## Candidates for a target Debye temperature among crystals of three elements

Question: which of 11 crystals of three elements has a Debye temperature of 721.7 K, within 10.0 K? The Debye temperature is calculated with MACE-MPA-0 in MACE 0.3.16, one candidate at a time. Table: mean nearest-neighbour distance of the candidates, from earlier calculations.

| candidate | structure | mean nearest-neighbour distance (Å) |
|---|---|---|
| ZrP2S6 | Fdd2 | 2.0909 |
| AlCoRu | I4mm | 2.5042 |
| Al2AgAu | P-1 | 2.6367 |
| CoPtGe2 | Pmn2_1 | 2.4243 |
| Hf6CN5 | C2/m | 2.2536 |
| SnPb3S4 | Cmmm | 2.9743 |
| Ga3InSb4 | Pmm2 | 2.7071 |
| Zn4CuO5 | R3m | 1.9941 |
| LaMg2Ge2 | P-3m1 | 2.8490 |
| Ti3VO8 | C2/m | 1.9601 |
| Cs4TlCl5 | I4 | 3.3142 |

In earlier results for crystals of three elements, mean nearest-neighbour distance and Debye temperature mostly move in opposite directions, with a larger mean nearest-neighbour distance corresponding to a lower Debye temperature. Candidates are chosen accordingly. Starting with Hf6CN5 gives 485.8 K. Too low. Moving to a smaller mean nearest-neighbour distance, Ti3VO8 (1.9601 Å) is calculated next and gives 725.0 K. This is within the tolerance of the target, so this crystal is the one sought.